We want the number of layers at which GeSe (Pnma) has an electron affinity of 3.326 eV. A deviation of up to 0.020 eV is acceptable. The calculations use r2SCAN+rVV10 in VASP 6.6.1. All crystal structures had been optimized with rev-vdW-DF2 before the calculations. Runs are possible only at the settings 1, 2, 3 and 4 layers.

The first run is at 4 layers. It gives 3.716 eV. The first setting lies at the end of the range. Its value is too high. So the search continues on the one side that is left, with 3 layers. This gives 3.623 eV. We are closer, but still short of the target. We push on to 2 layers and get 3.544 eV. We keep going in the same direction, to 1 layer. The value there is 3.338 eV. That is close enough to 3.326 eV. No further run is needed.